## Selecting by minimum direct gap from a set of crystals that contain lead

Problem: among 10 crystals that contain lead, find one with a minimum direct gap within 0.1 eV of 4.6 eV. Method: HSE06@PBE, in GPAW, calculating one candidate after another. Before these calculations, the structures were relaxed with a different method, r2SCAN+D3(BJ). The mean atomic mass is already known for every candidate, as listed below.

```
candidate	structure	mean atomic mass (u)
SrPbF4	P4/nmm	61.80
HgPbS2	R3m	117.98
PbO	P4/nmm	111.60
SrPbCl4	P4/nmm	72.77
SrPbBr4	P4/nmm	102.41
ZrPbBr6	P312	97.23
CdPbTe2	R3m	143.70
HgPbTe2	R3m	165.75
SnPbI6	R3	135.91
PbI2	P3m1	153.67
```

Earlier calculations on crystals that contain lead show that the minimum direct gap mostly decreases as the mean atomic mass increases. This rule, which we apply only to crystals that contain lead, guides the choice. The first candidate is PbO, and its minimum direct gap comes out as 3.2 eV. We are below the target, so we move to SrPbCl4, with a lower mean atomic mass of 72.77 u. Its result is 4.6 eV. The result fits the target of 4.6 eV, so this is the crystal we wanted. In all, the search took two runs.